Calculations with rSCAN in VASP, made for one candidate at a time, are to find which of 15 crystals that contain lithium has a formation energy of -2.16 eV/atom, within 0.09 eV/atom.

Previous calculations provide the volume per atom for all candidates.

| candidate | volume per atom (Å³) |
|---|---|
| LiGaS2 (I-42d) | 19.879 |
| LiGaSe2 (I-42d) | 23.300 |
| Li2AlGaO4 (C2/m) | 8.380 |
| LiTaNbAgO6 (R3) | 11.644 |
| LiRePb2O6 (Fm-3m) | 12.405 |
| Li2MgC2O6 (R-3) | 8.950 |
| Li2AlFeO4 (Pmn2_1) | 10.398 |
| LiPF4 (P-43m) | 13.075 |
| LiBiO3 (R-3) | 12.420 |
| Li2PbAsN (P4/mmm) | 15.997 |
| Li2BiSbO6 (R3) | 11.807 |
| Li2Ga (P-62m) | 16.141 |
| Li3As (P6_3/mmc) | 15.985 |
| LiAl2Pd (Heusler) | 13.909 |
| LiInAg2 (Heusler) | 17.766 |

Since earlier results for crystals that contain lithium mostly pair a larger volume per atom with a higher formation energy, the candidates are chosen accordingly.

The search starts with LiInAg2, which gives -0.22 eV/atom. Too high a result calls for a smaller volume per atom. The choice falls on Li2MgC2O6, whose volume per atom is 8.950 Å³, and it gives -2.14 eV/atom. It is thus the crystal that was looked for.